**Which of the crystals that contain aluminium has the wanted mean nearest-neighbour distance**

This section describes a search among 15 crystals that contain aluminium for a mean nearest-neighbour distance of 2.43 Å, allowing 0.01 Å. Candidates are calculated one at a time with SCAN in GPAW. The mean atomic mass of each candidate is already known and is listed in the table below.

```
candidate              mean atomic mass (u)
Al4CuMo (I4/mmm)                       44.6
Al2SbP (P-4m2)                         51.7
AlGa3SbP3 (P3m1)                       56.4
AlPt (CsCl type)                      111.0
Al2AsP (P3m1)                          40.0
Al4CuW (I4/mmm)                        59.2
AlInPd (half-Heusler)                  82.7
Al2Ru (I4/mmm)                         51.7
AlCo3 (Cu3Au type)                     50.9
Al2Ga2As3P (P-4m2)                     56.1
AlGa3P4 (P-43m)                        45.0
AlAs (zinc blende)                     51.0
Al2Co (antifluorite)                   37.6
GaAlAs2 (P-4m2)                        61.6
AlGaAsP (Pmm2)                         50.7
```

To guide the choice, we rely on earlier results for crystals that contain aluminium: in these, a higher mean atomic mass is mostly found together with a larger mean nearest-neighbour distance.

The first candidate is Al2Ru. Its mean nearest-neighbour distance is 2.58 Å. Too high. Following the rule of thumb, we move to a lower mean atomic mass and calculate Al2Co (37.6 u), which gives 2.42 Å. Since the result falls within the tolerance, the search ends with this crystal.